# In search of the right biaxial strain in the (001) plane: the minimum direct gap of AlP (zinc blende)

The aim here is to find the biaxial strain in the (001) plane at which AlP (zinc blende) attains a minimum direct gap of 2.91 eV, to within 0.01 eV. The answer comes from calculations with LDA, run in FLEUR MaX-R8.1. The atomic positions and cell shapes come from a prior relaxation at the PBE level. Calculations are available only at the following settings: -1.6, -0.8, 0, +0.8 and +1.6 %.

A first calculation at 0 % yields 2.86 eV.

Because the value is below the target and its trend is not yet known, the next run is placed at -1.6 %. It gives 2.94 eV.

On a linear estimate from the last two runs, the target lies near -1.00 %. The nearest setting on offer is -0.8 %, with a result of 2.91 eV.

The result falls within the tolerance, which concludes the search.

The runs described above are gathered here in a single table, arranged in the order of their execution.

<table>
<tr><th>strain (%)</th><th>minimum direct gap (eV)</th></tr>
<tr><td>0</td><td>2.86</td></tr>
<tr><td>-1.6</td><td>2.94</td></tr>
<tr><td>-0.8</td><td>2.91</td></tr>
</table>